Here the target is a Debye temperature of 218.15 K, within 8.00 K. There are 15 crystals that contain antimony to choose from. We work through them one at a time with PET-OMat-S+D3(BJ) in UPET. The mean atomic mass is already known for every candidate. It is listed below.

```
candidate          structure  mean atomic mass (u)
Al12BiSb2As3P6            P1                    49
Al2GaSbP2              I-4m2                    51
Sb4Te5Se                  Cm                   120
In7Sb3As3P                P1                   102
Bi3Sb5                   R3m                   154
Hf2InPt2Sb             I-42d                   164
GaIn2Sb3                P3m1                   111
Al4SbAsP2                 Pm                    46
Al3In3Sb2As3P           P31m                    77
AlInSbAs                  Pm                    85
KHgSb               P6_3/mmc                   120
TaFeSb          half-Heusler                   120
Ga5SbAsP3                 P1                    64
GaIn2Sb3               I-4m2                   111
Cs5Sr2Bi2Sb             I4mm                   138
```

We use a rule from earlier results for crystals that contain antimony. A higher mean atomic mass usually comes with a lower Debye temperature. This guides the choice.

Start with Al2GaSbP2. The calculated Debye temperature is 366.43 K. This is above the target. Next comes GaIn2Sb3 (P3m1), whose mean atomic mass is higher: 111 u. It gives 193.87 K. A straight line through the last two results puts the target at a mean atomic mass of about 103 u. Of the candidates left, In7Sb3As3P comes nearest, at 102 u, and it gave 216.33 K. That is the crystal we wanted. It took three runs.